# Search for a specified transverse speed of sound among crystals that contain phosphorus

This memo describes a search among 11 crystals that contain phosphorus for one with a transverse speed of sound of 1.8 km/s, within 0.1 km/s. Candidates are calculated one by one with MACE-MPA-0 in MACE 0.3.16.

The following table summarises the mean nearest-neighbour distance of the candidates, taken from earlier calculations.

| candidate | structure | mean nearest-neighbour distance (Å) |
|---|---|---|
| GaIn3Sb2P2 | Amm2 | 2.60 |
| Al2InP2N | Pm | 2.16 |
| AlGa4P5 | I-4 | 2.38 |
| AlGaIn2AsP3 | Cm | 2.46 |
| BP | wurtzite | 1.97 |
| ScNbP2 | Pmc2_1 | 2.56 |
| In4Sb3P | P-43m | 2.71 |
| GaIn2P3 | Cm | 2.48 |
| Al2GaIn2As2P3 | Pm | 2.46 |
| Ta3Nb3As2P4 | Cm | 2.53 |
| In6As5P | Cm | 2.65 |

Earlier results for crystals that contain phosphorus show that those with a larger mean nearest-neighbour distance mostly have a lower transverse speed of sound. This guides the choice of the next candidate.

1. The first candidate is GaIn2P3, whose transverse speed of sound comes out as 2.7 km/s.
2. To lower the result, the next crystal has a larger mean nearest-neighbour distance: In6As5P, at 2.65 Å. Its calculation gives 2.0 km/s.
3. Drawing a straight line through the two most recent results gives a mean nearest-neighbour distance of roughly 2.70 Å. Among those left, In4Sb3P (2.71 Å) is nearest and yields 1.8 km/s.

This is the crystal that was sought, and the search ends.